Finding the biaxial strain in the (0001) plane that gives Bi8Te9 (R-3m) a chosen strain normal to the plane

For Bi8Te9 (R-3m), the biaxial strain in the (0001) plane is sought at which the strain normal to the plane comes to -1.2 % (within 0.2 %). The runs use rVV10 in the unnamed code. Only the settings -2, -1, +1 and +2 % are available for runs.

First run: -1 %, giving 1.2 %.

So far the value is too high, and a crystal that is stretched in a plane usually gets thinner across it. Hence the next run uses +1 %. Result: -1.1 %.

This matches the target of -1.2 % within the tolerance, so the search ends after two runs.